Among 11 crystals of space group C2, the aim is a Debye temperature of 388.81 K within 10.00 K. Candidates are calculated one after another with MACE-MPA-0+D3(BJ) in MACE. For each candidate, earlier calculations provide the mean nearest-neighbour distance:

```
candidate,mean nearest-neighbour distance (Å)
Zn2Sn2AsP3,2.42
Zn2Sn2As3P,2.44
GeC3O8,1.41
Ge2SnS6,2.26
Hf3Si3N8,1.80
LiCuAg6O4,2.06
SiGe3Sn2N8,1.84
La4SeSO12,1.94
Zr3Hf3Ge2O16,1.95
Al3AsP2O12,1.62
LaLuTa2O8,1.98
```

Among crystals of space group C2, a larger mean nearest-neighbour distance has mostly gone with a lower Debye temperature in earlier results, and the search uses this as a guide.

1. The search begins with Zn2Sn2As3P, which gives 261.98 K.
2. For LiCuAg6O4, chosen for its smaller mean nearest-neighbour distance of 2.06 Å after a result that was too low, the calculation gives 225.81 K.
3. With LiCuAg6O4, the result moved away from the target, so factors other than the mean nearest-neighbour distance play a part. The search goes on. The next candidate, Al3AsP2O12, has a smaller mean nearest-neighbour distance (1.62 Å), as the last result was too low. It gives 449.70 K.
4. Linear estimate from the last two results: a mean nearest-neighbour distance of about 1.74 Å. Nearest among those left is Hf3Si3N8 with 1.80 Å. Its result is 394.86 K.

This is the crystal that was looked for, and the search ends here.